A target density of 6.633 g/cm³ for Sc2AlIn3N6 (Amm2), within 0.008 g/cm³, is approached by varying the strain along [010] under uniaxial stress, with each run computed using PET-MAD-S 1.6 in UPET 0.3.1. Only the settings -3, -1.5, 0, +1.5 and +3 % were accessible to the calculations.

A value of 6.557 g/cm³ results from the initial calculation at 0 %. Because stretching a crystal usually lowers its density and the current value was too low, -3 % was chosen for the next run, giving 6.632 g/cm³. The result falls within the tolerance, and the search was terminated at this point.